The aim is to identify, among 12 crystals of the CsCl type, a crystal whose degree of spin polarisation near the Fermi level is 70.1 % within 3.0 %. Calculations with r2SCAN in GPAW 26.7.0 are performed on one candidate at a time. Previous calculations have established the volume per atom of each candidate, and these values are summarized in the table.

| candidate | volume per atom (Å³) |
|---|---|
| AuIr | 16.11 |
| FeRh | 13.55 |
| TiAg | 17.41 |
| GaCo | 11.60 |
| MnRu | 13.53 |
| ZrCo | 16.53 |
| AlCo | 11.32 |
| VRu | 13.61 |
| FeAg | 15.25 |
| FePt | 14.30 |
| RuMo | 14.99 |
| TiAu | 17.35 |

Prior results for crystals of the CsCl type suggest that the degree of spin polarisation near the Fermi level is mostly lower where the volume per atom is larger, and the search makes use of this relation.

The first calculation concerns ZrCo and yields a degree of spin polarisation near the Fermi level of 57.2 %. As the result is too low, FeAg is chosen next, its volume per atom of 15.25 Å³ being smaller. It produces 51.4 %. Against the expectation from the rule of thumb, FeAg gives a value further from the target. The volume per atom is therefore not the sole factor, and the search proceeds. Since the value falls short of the target, the search turns to a crystal with a smaller volume per atom, namely VRu (13.61 Å³). The result is 71.2 %. The result matches the target of 70.1 %, so this crystal is the one sought, found after three runs.